Candidates: 8 crystals that contain yttrium. Target: an elastic constant C44 of 32 GPa, within 4 GPa. Method optB88-vdW, code VASP, one candidate per run.

Candidates and their mean nearest-neighbour distance, from prior calculations:

| candidate | structure | mean nearest-neighbour distance (Å) |
|---|---|---|
| YIn3 | Cu3Au type | 3.282 |
| YAlO3 | cubic perovskite | 2.003 |
| YAl3 | Cu3Au type | 3.017 |
| YGa3 | Cu3Au type | 3.024 |
| YSn3 | Cu3Au type | 3.340 |
| YPb3 | Cu3Au type | 3.450 |
| YN | rock salt | 2.447 |
| YBi | rock salt | 3.158 |

Among crystals that contain yttrium, a larger mean nearest-neighbour distance mostly goes with a lower elastic constant C44, according to earlier results. The search uses this.

1. The search starts with YSn3, which gives 26 GPa.
2. This is too low, so the next candidate has a smaller mean nearest-neighbour distance: YIn3, with 3.282 Å. It gives 25 GPa.
3. With YIn3, the result went the wrong way, so the mean nearest-neighbour distance is not all that counts. The search goes on from here. Since the value is below the target, a candidate with a smaller mean nearest-neighbour distance follows: YBi, at 3.158 Å. Result: 21 GPa.
4. The result for YBi moved away from the target, against the rule of thumb. Mean nearest-neighbour distance alone does not decide the outcome. The search continues. Since the value is below the target, a candidate with a smaller mean nearest-neighbour distance follows: YGa3, at 3.024 Å. Result: 35 GPa.

This crystal meets the criterion, so no further candidates are checked.